We want the pressure at which AuSn8Sb (C222) has a mean nearest-neighbour distance of 2.8544 Å, within 0.0040 Å. The calculations for this are done with r2SCAN in VASP 6.6.1. One practical point before we go on: calculations can be done only at 0, 2, 4 and 8 GPa.

At 2 GPa, the first calculation gives 2.9115 Å.

The value so far is too high. Since pressure usually brings the atoms closer together, the next run uses 8 GPa, and it gives 2.8544 Å.

Good, that lies within the tolerance of the target value. The search ends here.